The aim is to find, among 12 crystals of space group R-3m, one with a Fermi velocity of 7.0 ×10⁵ m/s, within 0.3 ×10⁵ m/s. Candidates are calculated one by one with revTPSS in VASP.

The mean atomic mass of each candidate is already known:

```
candidate,mean atomic mass (u)
NiRu,79.9
FeNi,57.3
CdSnAs2,95.2
GeSn,95.7
AgSn,113.3
Si3C,24.1
NiRh,80.8
NiCu,61.1
CdGeN2,53.3
Fe2PBr,55.6
TlBi,206.7
ZrTaC2,74.0
```

Earlier results for crystals of space group R-3m show that those with a higher mean atomic mass mostly have a higher Fermi velocity. This guides the choice of candidate.

The search starts with AgSn, which gives 13.0 ×10⁵ m/s. Too high. Next comes Si3C, with a lower mean atomic mass of 24.1 u. Result: 7.0 ×10⁵ m/s. The result lies within the tolerance, so this is the crystal being sought.